The search covers 8 crystals that contain tellurium, looking for a density of states at the Fermi level of 0.37 states/eV per atom within 0.01 states/eV per atom. I calculated the density of states at the Fermi level for one candidate at a time, with r2SCAN in the unnamed code. Before these calculations, the structures were relaxed with rVV10, which is a different method from the one used for the values here.

The table below gives the mean atomic mass of each candidate, which was known in advance.

```
candidate          mean atomic mass (u)
WTe2 (CdI2 type)                  146.3
ZrTe2 (CdI2 type)                 115.5
NbWTe2S2 (P3m1)                    99.3
ScGaGe2Te5 (P3m1)                  99.8
Ga2Ge2Te5 (P-3m1)                 102.5
ReMoTe4 (P-6m2)                   132.1
GaInGe2Te5 (P3m1)                 107.5
VGe2SbTe5 (P3m1)                  106.2
```

The choice is guided by earlier results for crystals that contain tellurium: in those, a higher mean atomic mass mostly came with a lower density of states at the Fermi level.

The search begins with NbWTe2S2. Its density of states at the Fermi level is 0.79 states/eV per atom. This is more than the target, which points toward a higher mean atomic mass. WTe2, with 146.3 u, gives 0.30 states/eV per atom. The result is below the target. I therefore moved to a crystal with a lower mean atomic mass, namely ReMoTe4 (132.1 u), which gives 0.36 states/eV per atom. This is close enough to the target of 0.37 states/eV per atom, so the search ends here, after three runs.